At what strain along [010] under uniaxial stress does the minimum direct gap of W3MoSe4S4 (Pm) come to 1.196 eV, give or take 0.005 eV? This search answers the question with LDA calculations run in GPAW. The structures were not relaxed with the method used for these calculations. They come from an earlier relaxation with PBE+D3(BJ). Runs are available at -1.5, -0.75, 0, +0.75 and +1.5 % and at no other settings.

At 0 %, the starting point, the calculation yields 1.155 eV. The result is too low, but a single run says nothing about which way to go. A second run at -1.5 % gives 1.107 eV.

At +1.5 %, the available setting closest to the linear estimate of +1.28 % from the last two runs, the result is 1.198 eV. With this result inside the tolerance, we stop after three runs.

Below is a summary of all runs described in this section, in the order in which they were carried out.

| strain (%) | minimum direct gap (eV) |
|---|---|
| 0 | 1.155 |
| -1.5 | 1.107 |
| 1.5 | 1.198 |